Finding the pressure at which Os (hcp) reaches a target Drude plasma energy

The question is at what pressure the Drude plasma energy of Os (hcp) equals 8.65 eV, give or take 0.01 eV. Each run is an r2SCAN calculation in the unnamed plane-wave code. Calculations can be done at 0, 1.5, 3, 4.5 and 6 GPa and at no other setting.

Run one is at 3 GPa and yields 8.68 eV. The value is above the target. To see which way the setting acts, we try 0 GPa and get 8.62 eV. A linear estimate from the last two points puts the target near 1.5 GPa. We run the closest available setting, 1.5 GPa, and get 8.65 eV. Good enough. The search is finished.

For reference, the full set of runs in the order they were done:

```
pressure (GPa)  Drude plasma energy (eV)
3                                   8.68
0                                   8.62
1.5                                 8.65
```